**Which of the crystals that contain lanthanum meets a target band gap**

Among 11 crystals that contain lanthanum, one with a band gap of 2.597 eV, within 0.200 eV, is sought. Each candidate gets a separate PBEsol calculation in FLEUR. Each candidate's mean atomic mass is known in advance and listed below.

```
candidate  structure  mean atomic mass (u)
LaGaO3        I4/mcm                  51.3
LaSnPb2       P4/mmm                 168.0
LaYO3         P2_1/m                  55.2
KLaS2           R-3m                  60.5
La4PTe3        Pm-3m                 121.2
LaCuPb      P6_3/mmc                 136.6
LaYO3           P3m1                  55.2
LaCdHg2      Heusler                 163.1
La2O3         P6/mmm                  65.2
LaYO3          P-3m1                  55.2
LaAuO2          R-3m                  92.0
```

Within crystals that contain lanthanum, earlier results indicate that the band gap is mostly smaller where the mean atomic mass is higher. This guides which candidate comes next. The search starts with LaGaO3, which gives 3.453 eV. Since the result lies above the target, La2O3 comes next, with a higher mean atomic mass of 65.2 u. Its value is 1.378 eV. Below the target. Next is LaYO3 (P2_1/m), whose mean atomic mass is lower at 55.2 u, giving 3.938 eV. Linear estimate: a mean atomic mass of about 60.4 u. Nearest remaining candidate: KLaS2, at 60.5 u, giving 2.543 eV. This crystal is the one sought, and the search ends.